The band gap on the k-point mesh of crystals of space group R-3m and the search for a match

Among 9 crystals of space group R-3m, we look for one with a band gap on the k-point mesh of 0.95 eV, within 0.10 eV. The band gap on the k-point mesh is calculated for one candidate at a time with PBE+U in VASP. Gaps under 0.1 eV are given as zero. For each of the candidates, the formation energy is known from previous calculations:

| candidate | formation energy (eV/atom) |
|---|---|
| NdEu2Pt9 | -0.783 |
| Rb4CaFe3F12 | -3.015 |
| Rb2CrMo3O12 | -2.088 |
| Eu2Fe12Co5 | 0.111 |
| GdEr4Al15 | -0.417 |
| Gd2Al6AuSi4 | -0.385 |
| Cs4CaFe3F12 | -3.022 |
| K4CaFe3F12 | -3.005 |
| Li5CoF8 | -2.927 |

Among crystals of space group R-3m, a higher formation energy has mostly gone together with a smaller band gap on the k-point mesh in earlier results, and the search makes use of this. The first candidate is Rb4CaFe3F12, whose band gap on the k-point mesh comes out at 3.45 eV. Too high, so we move to a higher formation energy. The choice is GdEr4Al15, whose formation energy is -0.417 eV/atom, and its result is 0.00 eV. Following a straight line through the latest pair of results gives a formation energy of about -1.132 eV/atom. At -0.783 eV/atom, NdEu2Pt9 is the closest candidate left, and it gives 0.00 eV. Too low, so we move to a lower formation energy. The choice is Rb2CrMo3O12, whose formation energy is -2.088 eV/atom, and its result is 0.89 eV. This is close enough to the target of 0.95 eV, so this crystal is the one the search was looking for, found after four runs.